# On the biaxial strain in the (0001) plane required for a given mean nearest-neighbour distance of GaAgO2 (R-3m)

At what biaxial strain in the (0001) plane does the mean nearest-neighbour distance of GaAgO2 (R-3m) reach 2.0306 Å, to within 0.0008 Å? This question is addressed here by calculations with HSE06 in VASP. The set of settings at which calculations were possible is limited to 0, +0.75, +1.5 and +2.25 %.

The first calculation, at 0 %, gives 2.0246 Å. The value obtained so far is too low. Since stretching a crystal usually moves its atoms apart, the next run uses +1.5 %, which gives 2.0359 Å. A linear estimate from the last two runs places the target near +0.80 %. The closest setting that can be used is +0.75 %, and there the value is 2.0302 Å. With this result inside the tolerance, the search is complete after three runs.